## Finding the strain along [0001] under uniaxial stress at which TaNbN2 (P-6) reaches a target volume per atom

Calculations with PET-OMAD-S in UPET were used to determine the strain along [0001] under uniaxial stress at which TaNbN2 (P-6) attains a volume per atom of 11.10 Å³, within 0.01 Å³. Within this study, runs can be made at -4.5, -3, -1.5 and 0 % and at no other setting.

We started at 0 %, which gives 11.29 Å³. At this stage the result was too high. It is known that stretching a crystal usually gives it more volume, so -3 % was chosen next, giving 11.10 Å³. Since this result is within the tolerance, no further runs were needed. In total, the search took two runs.